Identifying a crystal with a required effective hole mass among crystals that contain lanthanum

The aim of this search is to identify, among 8 crystals that contain lanthanum, one whose effective hole mass equals 1.047 mₑ to within 0.070 mₑ. Each candidate was calculated individually with SIESTA 5.4.2 at the RPBE level. Structural relaxation had been carried out with PBEsol before the present calculations.

For reference, the values of minimum direct gap obtained in earlier calculations are summarised below for all candidates.

```
candidate  structure  minimum direct gap (eV)
LiLaW2S8         I-4                      0.9
LaLuO3         P-3m1                      3.2
BaLa3As3S      P-6m2                      1.2
SrLa3As3S      P-6m2                      1.0
LaYAl2O6       I-42m                      3.8
LiLaW2Se8        I-4                      0.5
LaYTa2O8          C2                      4.2
CaLa3As3S      P-6m2                      0.8
```

For crystals that contain lanthanum, earlier calculations indicate that the effective hole mass is mostly larger where the minimum direct gap is larger. This relation informed the order in which candidates were examined.

We began with LiLaW2S8, obtaining an effective hole mass of 1.313 mₑ.

Since the result is too high, a candidate with a smaller minimum direct gap was selected, namely LiLaW2Se8 (0.5 eV), which gives 1.024 mₑ.

This is the crystal sought, identified after two runs.